The lattice parameter b of WMoS4 (C2/m) as a function of the pressure

We want to find the pressure at which the lattice parameter b of WMoS4 (C2/m) reaches 3.071 Å, within 0.002 Å. To answer this, we run PET-OMAD-S+D3(BJ) calculations in UPET. We are restricted here to a fixed set of settings, namely 0, 1.5, 3 and 6 GPa.

We start with 1.5 GPa and obtain 3.100 Å.

The result is too high. Physics helps with the next choice here: pressure usually shortens the lattice parameters. Following this, we move to 6 GPa, which gives 3.071 Å. This value is close enough to the target, so the search is finished.